Looking for a crystal with a chosen mean nearest-neighbour distance among crystals that contain silicon

My aim was to find a crystal among 10 crystals that contain silicon with a mean nearest-neighbour distance of 2.400 Å, allowing a deviation of 0.020 Å. Each candidate was calculated separately with r2SCAN in VASP.

The candidates and their known mean atomic mass are given in the following table.

| candidate | structure | mean atomic mass (u) |
|---|---|---|
| Si5Sn2C3 | Cm | 41 |
| Si2GeSnO8 | P-1 | 31 |
| NiPdIrRuSi8 | P2/m | 57 |
| Na2MgSiO4 | C222_1 | 20 |
| CoNiPt2Si2 | R3m | 94 |
| CoSiGe | half-Heusler | 53 |
| NiPt6IrSi8 | Cm | 103 |
| SnSiO4 | P2_12_12 | 35 |
| ZrTi2TaSi4Ge4 | C222 | 64 |
| Li4SiGeS6 | P1 | 27 |

My choice was guided by a trend in earlier results for crystals that contain silicon: those with a higher mean atomic mass mostly also have a larger mean nearest-neighbour distance.

The first candidate I calculated was ZrTi2TaSi4Ge4, and its mean nearest-neighbour distance came out as 2.595 Å. To bring the result down, I went to Si5Sn2C3, which has a lower mean atomic mass (41 u). Its result was 2.020 Å. Using the last two results for a linear estimate, I expected the target at a mean atomic mass of about 56 u. Among the remaining crystals, NiPdIrRuSi8 with 57 u was the nearest, and its result was 2.389 Å. So this is the crystal I was searching for, and I stopped at this point.